Goal: pick, from 13 crystals that contain aluminium, a crystal with an effective hole mass of 1.04 mₑ within 0.04 mₑ. The effective hole mass comes from LDA runs in GPAW, one candidate at a time. These calculations use structures previously relaxed with r2SCAN.

Earlier calculations give the minimum direct gap of each candidate, as listed below.

```
candidate	minimum direct gap (eV)
AlGa3SbP3 (Pmm2)	0.652
AlGaInP3 (Cm)	1.456
Al2Ga2SbAs2P (Aem2)	0.688
AlIn2As2P (I-4m2)	0.434
Al2Ga4As3P3 (Pm)	1.147
Al3In2As4P (Cm)	0.843
ZrAl2PbO6 (I-42m)	2.809
Al3Sb2As (I-4m2)	0.854
AlIn3AsP3 (P3m1)	0.408
HfTiAl4O10 (Amm2)	3.279
ScAlCdTe4 (I-4)	1.435
Al5GaAs5P (Cm)	1.513
Al4Sb3As (Amm2)	0.396
```

Among crystals that contain aluminium, those with a larger minimum direct gap mostly have a larger effective hole mass, according to earlier results. We use this to choose the next candidate.

The first calculation, for Al4Sb3As, returns an effective hole mass of 0.18 mₑ. The result falls short of the target. We move to a larger minimum direct gap and take ZrAl2PbO6 (2.809 eV), which yields 0.75 mₑ. The value undershoots, so we select HfTiAl4O10, whose minimum direct gap of 3.279 eV is larger. This gives 1.03 mₑ. This crystal fits the target of 1.04 mₑ, and the search stops here.